Exercise: matching a minimum direct gap within a set of crystals that contain tin

Suppose a minimum direct gap of 0.97 eV is required, within 0.07 eV. Which of 12 crystals that contain tin provides it? We calculate candidates one at a time, using GPAW with HSE06@PBE. Before these calculations, all structures were relaxed with a different method, r2SCAN+D3(BJ).

We start from the mean atomic mass, which is known for all candidates:

<table>
<tr><th>candidate</th><th>structure</th><th>mean atomic mass (u)</th></tr>
<tr><td>MgSnO2</td><td>P4mm</td><td>43.75</td></tr>
<tr><td>GeSnSe2S2</td><td>Pm</td><td>68.90</td></tr>
<tr><td>SnS2</td><td>CdI2 type</td><td>60.94</td></tr>
<tr><td>SnSeS</td><td>Pm</td><td>76.58</td></tr>
<tr><td>HgSnSe2</td><td>R3m</td><td>119.31</td></tr>
<tr><td>MgCd2SnO4</td><td>Amm2</td><td>53.98</td></tr>
<tr><td>Pt2Sn2SeS7</td><td>Cm</td><td>77.58</td></tr>
<tr><td>MgSn3O4</td><td>Pmm2</td><td>55.55</td></tr>
<tr><td>W2SnSe2S4</td><td>Cm</td><td>85.84</td></tr>
<tr><td>MgSn5O6</td><td>Cm</td><td>59.49</td></tr>
<tr><td>Sn2Se3S</td><td>P3m1</td><td>84.40</td></tr>
<tr><td>HfSn2SeS5</td><td>Cm</td><td>72.80</td></tr>
</table>

Earlier results for crystals that contain tin show that those with a higher mean atomic mass mostly have a smaller minimum direct gap. This guides the choice of the next candidate.

A first calculation on Sn2Se3S returns 1.60 eV.

To bring the value down, W2SnSe2S4 is calculated (mean atomic mass 85.84 u, higher): 0.93 eV.

Here we have found the crystal in question, and no further run is needed.